A target ionisation energy among films that contain germanium

Among 12 films that contain germanium, we look for one with an ionisation energy of 7.585 eV, to within 0.040 eV. Calculations use PBEsol in GPAW 26.7.0, one candidate per run.

Earlier calculations give the following values of band gap for the candidates:

```
candidate,crystal structure,film,band gap (eV)
GeSnTeS(11-20),R3m,8.2 Å,0.663
Ag2GeS3(010),Cmc2_1,3.5 Å,1.402
GeO2(001),Pbcn,9.6 Å,2.332
LiGaGe(11-20),P6_3mc,4.2 Å,0.189
Sc2GeTe2Se2(100),Imm2,5.6 Å,0.533
Sc2GeTe4(100),I-4m2,5.9 Å,0.655
GeSnTe2(11-20),C2/m,8.6 Å,0.342
GeSnTeSe(010),R3m,8.4 Å,0.555
MgGeN2(11-20),R-3m,5.9 Å,0.847
Sc2GeS4(100),I-4m2,5.2 Å,0.949
GeSe(11-20),R3m,9.8 Å,0.487
Ge3Sn(010),P2_1/m,"4.1 Å, H-capped",2.419
```

Earlier results for films that contain germanium show that those with a larger band gap mostly have a higher ionisation energy. We use this to guide the choice.

First up is MgGeN2(11-20), which gives 4.550 eV.

That's too low, so next is a crystal with a larger band gap: GeO2(001), at 2.332 eV. It gives 7.562 eV.

That matches the target within the tolerance. This crystal is the one we were looking for.